**On the pressure at which PbS (rock salt) attains a set lattice parameter a**

The search concerns PbS (rock salt): which pressure gives a lattice parameter a of 5.83 Å, within 0.01 Å? It is carried out with PBEsol in GPAW 26.7.0. The available settings are limited to 0, 1, 2 and 3 GPa.

A first run at 0 GPa gives 5.89 Å.

So far the result is too high. It is known that pressure usually shortens the lattice parameters. The next setting was therefore 2 GPa, which gave 5.83 Å.

This is within the tolerance of the target, and the search ends.